### Searching crystals of space group Cm for a chosen mean nearest-neighbour distance

The question here is which of 10 crystals of space group Cm has a mean nearest-neighbour distance of 2.989 Å, within 0.010 Å. The mean nearest-neighbour distance is calculated one candidate at a time with rev-vdW-DF2 in VASP.

For every candidate, the mean atomic mass is already available, as shown below.

```json
[
  {"candidate": "Zr2Se3S", "mean atomic mass (u)": 75},
  {"candidate": "ZrHfBrCl5", "mean atomic mass (u)": 66},
  {"candidate": "Ge4Se3S", "mean atomic mass (u)": 70},
  {"candidate": "CrFeBr4", "mean atomic mass (u)": 71},
  {"candidate": "Nb2W2TeSe4S3", "mean atomic mass (u)": 91},
  {"candidate": "BiSb3Te5Se", "mean atomic mass (u)": 129},
  {"candidate": "In4Te2SeS", "mean atomic mass (u)": 103},
  {"candidate": "GaSbTeSe2", "mean atomic mass (u)": 95},
  {"candidate": "Sc4Te5Se", "mean atomic mass (u)": 90},
  {"candidate": "Ga3InSe4", "mean atomic mass (u)": 80}
]
```

Previous results for crystals of space group Cm indicate that the mean nearest-neighbour distance is mostly larger where the mean atomic mass is higher. This relation guided the search. CrFeBr4 is calculated first, with a result of 2.572 Å. The value is too low. The next choice is therefore BiSb3Te5Se, which has a higher mean atomic mass of 129 u, and its result is 2.991 Å. This is within the tolerance of the target, so this crystal is the one that was looked for.